### Searching crystals that contain tin for a wanted minimum direct gap

Here the search runs over crystals, not settings: 12 crystals that contain tin, each calculated in turn with HSEsol in VASP, until one has a minimum direct gap of 3.37 eV within 0.10 eV. The structures used here come from an earlier relaxation with PBE, a different method.

The mean atomic mass of every candidate is already known:

```
candidate	structure	mean atomic mass (u)
BaSn3Pb2O9	P4/mmm	70.1
TiSnPb2O6	P4mm	67.7
SrSnF4	P2_1	47.1
Si3SnO8	C2/m	27.6
Na2SnPbI6	P4/m	113.3
HfGeSn2O8	Cm	51.4
Ti3SnO8	P3m1	32.5
SnO2	P4_2/mnm	50.2
Ti2SnPb3O9	Cm	65.3
Si2Ge3Sn	I-4m2	65.5
SnO2	P3_121	50.2
TiGe2SnO6	Pmm2	40.8
```

In earlier results for crystals that contain tin, the minimum direct gap mostly falls as the mean atomic mass rises, so a higher mean atomic mass points to a smaller minimum direct gap. This guides our choice.

First comes Si3SnO8: 4.90 eV.

This lies above the target. A crystal with a higher mean atomic mass comes next, namely HfGeSn2O8 (51.4 u), and the result is 3.87 eV.

The last two results give a linear estimate of about 63.0 u for the mean atomic mass. Of the remaining crystals, Ti2SnPb3O9, at 65.3 u, is nearest, and it gives 3.34 eV.

This is the crystal we were looking for.